**Crystals of space group Cmc2_1: picking a crystal with the desired band gap**

The target is a band gap of 5.25 eV, with a tolerance of 0.20 eV, among 10 crystals of space group Cmc2_1. Each candidate is calculated separately with PBE in CP2K 2026.2. All geometries come from an earlier relaxation with PBEsol. The following list gives the mean atomic mass of each candidate, known in advance.

<table>
<tr><th>candidate</th><th>mean atomic mass (u)</th></tr>
<tr><td>LiSi2N3</td><td>17.5</td></tr>
<tr><td>Li2SiO3</td><td>15.0</td></tr>
<tr><td>TaVO4</td><td>49.3</td></tr>
<tr><td>Si2As2O</td><td>44.4</td></tr>
<tr><td>Li2PbO3</td><td>44.8</td></tr>
<tr><td>GeSb2O5</td><td>49.5</td></tr>
<tr><td>LiSnSb</td><td>82.5</td></tr>
<tr><td>WP2</td><td>81.9</td></tr>
<tr><td>Y3GaO6</td><td>43.2</td></tr>
<tr><td>NbVN2</td><td>43.0</td></tr>
</table>

Among crystals of space group Cmc2_1, a higher mean atomic mass has mostly gone with a smaller band gap in earlier results, so the next candidate is chosen accordingly. First up is NbVN2. Its band gap comes out at 0.00 eV. The result is below the target, so I moved to a crystal with a lower mean atomic mass, namely Li2SiO3 at 15.0 u. It gives 5.24 eV. This is close enough to 5.25 eV, and the search ends here after two runs.